**Control of the minimum direct gap of SiO2 (I4_1/amd) by the strain along [001] under uniaxial stress**

For SiO2 (I4_1/amd), the strain along [001] under uniaxial stress is sought at which the minimum direct gap comes to 6.404 eV within 0.020 eV. The runs use AM05 in SIESTA 5.4.2. Calculations are available only at the following settings: -2, -1, 0, +1 and +2 %.

The first run, at 0 %, gives 6.510 eV. The value is too high. With only one run the direction is unknown, so a second run follows at +1 %, giving 6.406 eV. The value falls inside the tolerance around the target, 6.404 eV, and the search ends.